The share of Ni replaced by Ag at which Ni (fcc) attains a mean nearest-neighbour distance of 2.7681 Å, within 0.0200 Å, is sought through calculations with PBEsol in VASP. The computed data cover only the settings 0, 25, 50, 75 and 100 %.

At 0 % the result is 2.4481 Å.
A value below the target at the outermost setting leaves settings on one side only. The next, 25 %, yields 2.5642 Å.
A linear estimate places the target at about 69 %. The run at the nearest setting, 75 %, yields 2.7712 Å.
As this lies within the tolerance, no further runs are needed. The search took three runs.